## Finding the pressure at which MgGa2O4 (spinel) reaches a given band gap

We want to find the pressure that brings the band gap of MgGa2O4 (spinel) to 3.51 eV, with a tolerance of 0.01 eV, using PBEsol calculations in VASP 6.6.1. The setting cannot be varied freely here, because results can be obtained at 0, 1.5, 3 and 6 GPa and at no other values.

The first run, at 0 GPa, gives 3.26 eV. The first run sat at the very edge of the available settings, and its value came out too low. That leaves only one direction in which to move, so the next run uses 1.5 GPa. The result is 3.33 eV. Drawing a straight line through the last two results, we expect the target near 5.4 GPa. We therefore run at 6 GPa, the closest setting available, and obtain 3.52 eV. The result lies within the tolerance, and the search for 3.51 eV is complete after three runs.